The task is to find, among 8 crystals that contain phosphorus, one with a minimum optical phonon frequency of 78 cm⁻¹ ± 5 cm⁻¹. Candidates are calculated one by one with PBE+D3 in SIESTA.

Earlier calculations give the mean nearest-neighbour distance for each candidate. They are listed below.

| candidate | structure | mean nearest-neighbour distance (Å) |
|---|---|---|
| Al2GaAsP2 | I-4m2 | 2.400 |
| B2PN | Amm2 | 1.574 |
| Al2InAsP2 | I-4m2 | 2.438 |
| Al2PN | R3m | 2.040 |
| BP | wurtzite | 1.970 |
| Li4PH | I4_1/a | 1.932 |
| Al3As2P | Imm2 | 2.414 |
| Mg2PCl | R3m | 2.482 |

Among crystals that contain phosphorus, those with a larger mean nearest-neighbour distance mostly have a lower minimum optical phonon frequency. Earlier results show this. The search uses it.

1. The search starts with Li4PH. The result is 97 cm⁻¹.
2. This is above the target. A candidate with a larger mean nearest-neighbour distance is needed, and BP (1.970 Å) is chosen. It gives 214 cm⁻¹.
3. The result for BP moved away from the target, against the rule of thumb. So the mean nearest-neighbour distance is not all that counts. The search goes on. To bring the value down, we pick a crystal whose mean nearest-neighbour distance is larger: Al2GaAsP2, at 2.400 Å. The result is 93 cm⁻¹.
4. A linear estimate from the last two results gives a mean nearest-neighbour distance of about 2.453 Å. The nearest remaining candidate is Al2InAsP2, with 2.438 Å. Its result is 77 cm⁻¹.

This crystal is the one sought. No further candidates need checking.